Of 10 lead vacancies, which reaches a defect formation energy of 0.493 eV, within 0.100 eV? Calculations with PBEsol in GPAW 26.7.0 answer this, one candidate at a time.

The maximum shift of a host atom of each candidate, known from earlier calculations, is listed below.

| candidate | crystal structure | defect | max. shift of a host atom (Å) |
|---|---|---|---|
| Ge7Pb | P3m1 | Pb vacancy, cell of 31 atoms | 0.793 |
| Sn2Pb2SeS3 | Cm | Pb vacancy (next to 5 S and 1 Se), cell of 31 atoms | 0.172 |
| Li3Pb | Fm-3m | Pb vacancy, cell of 31 atoms | 0.201 |
| SnPb3Te4 | Pm-3m | Pb vacancy, cell of 31 atoms | 0.051 |
| Pb2TeSe | C2/m | Pb vacancy (next to 2 Se and 4 Te), cell of 23 atoms | 0.226 |
| SnPbO3 | cubic perovskite | Pb vacancy, cell of 39 atoms | 0.157 |
| CdPbTeSe | R3m | Pb vacancy, cell of 27 atoms | 0.136 |
| PbS2 | I4/mcm | Pb vacancy, cell of 23 atoms | 0.253 |
| SiGe2Pb | R3m | Pb vacancy, cell of 27 atoms | 0.827 |
| SiPbC2 | P3m1 | Pb vacancy (site 2 of 3), cell of 35 atoms | 0.156 |

For lead vacancies, earlier results link a larger maximum shift of a host atom to a lower defect formation energy in most cases. The choice follows this rule.

The Pb vacancy in Li3Pb is calculated first and gives 1.495 eV.

This is too high, so the next candidate has a larger maximum shift of a host atom: the Pb vacancy in PbS2, with 0.253 Å. It gives 0.619 eV.

Too high. Next is a crystal with a larger maximum shift of a host atom: the Pb vacancy in Ge7Pb, at 0.793 Å. It gives 0.458 eV.

That is close enough to the target, and this crystal is the one looked for.